Choosing the pressure that gives Si5Ge (I-4m2) a target density

This search seeks the pressure for which the density of Si5Ge (I-4m2) equals 2.932 g/cm³ within 0.006 g/cm³. All runs are Tersoff calculations in LAMMPS 22 Jul 2025. Only the settings 0, 1, 2 and 4 GPa are available for calculation.

A first calculation at 2 GPa gives 2.945 g/cm³.
The last result was too high. The relevant physical fact is that pressure raises the density. Accordingly, 1 GPa was chosen next. This run gave 2.916 g/cm³.
The results for 1 GPa and 2 GPa lie on either side of the target of 2.932 g/cm³. These two settings are neighbours in the available set. Both results miss the tolerance. The nearer one belongs to 2 GPa and equals 2.945 g/cm³. The target would be reached at about 1.6 GPa on a straight line between them.